## Searching crystals of space group Immm for a target volume per atom

The task is to find, among 14 crystals of space group Immm, one with a volume per atom of 14.84 Å³ ± 0.30 Å³. Candidates are calculated one by one with r2SCAN in the unnamed code. For all candidates the mean atomic mass is known in advance.

| candidate | mean atomic mass (u) |
|---|---|
| WMo3 | 117.9 |
| Mg2NbO3 | 31.6 |
| Hf2AlSi2 | 88.0 |
| Nb3Al | 76.4 |
| Ti3SnO8 | 32.5 |
| AlIn2N3 | 49.8 |
| Sr2FeO3 | 46.5 |
| ZrTi2C3 | 37.2 |
| Sc4InN5 | 36.5 |
| ZrTiSi2O8 | 26.9 |
| Mg3RuC4 | 27.8 |
| Na2NiO2 | 27.3 |
| Nb2CoSi2 | 60.2 |
| ZrTi6MoS16 | 41.1 |

The candidates are crystals of space group Immm. In earlier results for such crystals, a higher mean atomic mass mostly went with a larger volume per atom. This rule guides the search.

The first candidate is Na2NiO2. Its volume per atom comes out at 12.13 Å³.

This is below the target. A candidate with a higher mean atomic mass is needed, and Sr2FeO3 (46.5 u) is chosen. It gives 14.96 Å³.

This meets the target. Sr2FeO3 has 14.96 Å³, against 14.84 Å³.